## Screening of crystals that contain nitrogen for a target effective hole mass

Which of 13 crystals that contain nitrogen has an effective hole mass of 0.531 mₑ, within 0.030 mₑ, is examined here with PBEsol in Quantum ESPRESSO 7.5, the effective hole mass being calculated for one candidate at a time. Earlier calculations provide the minimum direct gap for each candidate, as summarized below.

| candidate | structure | minimum direct gap (eV) |
|---|---|---|
| HfGeN2O | Cc | 3.424 |
| ScAlN2 | P4/mmm | 0.601 |
| Y2ScInN4 | R3m | 1.427 |
| Ga3AlN4 | R3m | 2.128 |
| YAl2N3 | Cmc2_1 | 2.353 |
| Ge2SiN4 | R3m | 1.900 |
| Sc2AlGa3PN5 | P3 | 2.284 |
| AlGa5N6 | P3m1 | 2.140 |
| AlB5N6 | R3 | 5.470 |
| Al2InB2N5 | R3m | 0.927 |
| Y2Sc2GaInN6 | C2 | 1.453 |
| ScAl4Ga3N8 | Pm | 3.015 |
| Y2ScInN4 | R-3m | 1.440 |

The choice of candidates was guided by earlier results for crystals that contain nitrogen, according to which those with a larger minimum direct gap mostly show a larger effective hole mass.

1. The search is begun with Y2ScInN4 (R3m), giving 0.421 mₑ.
2. The value is too low, and Y2Sc2GaInN6, having a larger minimum direct gap of 1.453 eV, is therefore examined. It gives 0.615 mₑ.
3. To lower the result, a crystal with a smaller minimum direct gap is selected: Y2ScInN4 (R-3m) (1.440 eV). Its calculation yields 0.544 mₑ.

This crystal is therefore the one that was sought, and the search was concluded after three runs.